Screening crystals of space group P6_222 for a target band gap

Question: which of 9 crystals of space group P6_222 has a band gap of 10.0 eV, within 0.3 eV? The band gap is calculated for one candidate at a time with GLLB-SC in GPAW 26.7.0. Geometries come from an earlier relaxation with PBEsol.

The table gives the known mean atomic mass of each candidate.

| candidate | mean atomic mass (u) |
|---|---|
| MoSi2 | 50.71 |
| SnS2 | 60.94 |
| SiO2 | 20.03 |
| SiS2 | 30.74 |
| ZnF2 | 34.46 |
| TiO2 | 26.62 |
| SiSe2 | 62.01 |
| CO2 | 14.67 |
| BeF2 | 15.67 |

The choice of candidate relies on earlier results for crystals of space group P6_222, in which a higher mean atomic mass mostly came with a smaller band gap.

The first candidate, MoSi2, gives 0.3 eV.

Since the value is below the target, BeF2 follows, with its lower mean atomic mass of 15.67 u. It gives 14.6 eV.

A straight line through the last two results puts the target at a mean atomic mass of about 26.94 u. Nearest among those left: TiO2 (26.62 u), giving 5.9 eV.

Linear estimate from the last two results: mean atomic mass about 21.46 u. Closest remaining candidate SiO2 (20.03 u) gives 9.7 eV.

This crystal is the one sought. Search complete.